Using PET-MAD-S 1.6 in UPET 0.3.1, we calculate the transverse speed of sound of 9 crystals that contain gallium one at a time until one reaches 2.087 km/s, within 0.070 km/s. From earlier calculations, the mean nearest-neighbour distance of each candidate is already known, and the values are listed below.

```
candidate             mean nearest-neighbour distance (Å)
AlGaInBSb4 (Cm)                                      2.50
YGaIn4N6 (Cm)                                        2.08
GaIn3Sb2As2 (Cm)                                     2.60
Sc3Ga4InN8 (P1)                                      1.99
Ga2Pt (antifluorite)                                 2.58
Al3GaIn2P6 (P31m)                                    2.39
AlGaInAs3 (I4mm)                                     2.54
GaIn3Te4 (Cmmm)                                      3.07
Ga3InSb2P2 (R3m)                                     2.51
```

Since earlier results for crystals that contain gallium show that a larger mean nearest-neighbour distance mostly comes with a lower transverse speed of sound, we choose the next candidate with this in mind.

For the first candidate, GaIn3Te4, the calculation gives 1.649 km/s.

As this falls short, the next choice is GaIn3Sb2As2, whose mean nearest-neighbour distance of 2.60 Å is smaller, and its result is 2.099 km/s.

This is the crystal we were looking for, so the search ends here after two runs.